Pressure needed to reach a target lattice parameter c in KYGa2Sb2 (Pmm2)

We look for the pressure at which the lattice parameter c of KYGa2Sb2 (Pmm2) equals 9.718 Å, allowing a tolerance of 0.030 Å. The answer comes from calculations with PBE in VASP 6.6.1. The data set covers the settings 0, 1.5, 3 and 4.5 GPa and no others.

Run one is made at 0 GPa. It gives 9.965 Å. The value so far is too high. Since pressure usually shortens the lattice parameters, the next setting to try is 3 GPa, which gives 9.497 Å. Drawing a straight line through the last two points gives about 1.6 GPa for the target. The nearest setting we can use is 1.5 GPa. It gives 9.707 Å. This is close enough to 9.718 Å to stop, after three runs in total.